# Screening crystals of four elements for a crystal with a given maximum zone-centre phonon frequency without LO shift

Which of 10 crystals of four elements has a maximum zone-centre phonon frequency without LO shift of 207 cm⁻¹, within 20 cm⁻¹? We calculate the maximum zone-centre phonon frequency without LO shift one candidate at a time with LDA in Quantum ESPRESSO. Earlier calculations give the following values of volume per atom for the candidates:

| candidate | structure | volume per atom (Å³) |
|---|---|---|
| CrWMo2N4 | P-3m1 | 9.25 |
| GaBAsN | P-6m2 | 15.44 |
| YScInN3 | Imm2 | 12.38 |
| Zn3Hg2Te4Se | Imm2 | 28.39 |
| Ba2TiNbO6 | Fm-3m | 12.78 |
| YScAlN3 | P3m1 | 10.98 |
| BaCuTeF | P4/nmm | 21.36 |
| MgCd2Te2Se | P3m1 | 30.57 |
| HfMnIrGe | F-43m | 14.10 |
| TiAlCuIr | F-43m | 13.40 |

The choice is guided by earlier results for crystals of four elements, where a larger volume per atom mostly went along with a lower maximum zone-centre phonon frequency without LO shift. First up is CrWMo2N4, which gives 625 cm⁻¹. That result is too high, so a crystal with a larger volume per atom comes next: BaCuTeF, whose volume per atom is 21.36 Å³. It gives 265 cm⁻¹. The value is above the target. A larger volume per atom is therefore sought, and Zn3Hg2Te4Se (28.39 Å³) is calculated next, giving 199 cm⁻¹. The result is close enough to 207 cm⁻¹, so we have found the crystal we were after.